The aim was to find the biaxial strain in the (001) plane that brings the volume per atom of Cr3GaN (Pm-3m) to 10.996 Å³, within a tolerance of 0.030 Å³, on the basis of r2SCAN calculations carried out in VASP. Runs can be carried out only at -3.6, -2.4, -1.2 and 0 %, with no intermediate settings.

Starting at -3.6 %, we obtain 10.428 Å³.

It is known that stretching a crystal usually gives it more volume. As the value reached so far is too low, the search moves to the side this points to, where -1.2 % gives 10.807 Å³.

From a straight line through the last two points, the target should lie at roughly 0.0 %. The run at 0 %, the nearest setting available, yields 11.001 Å³.

With this result inside the tolerance, the search stops, having taken three runs in total.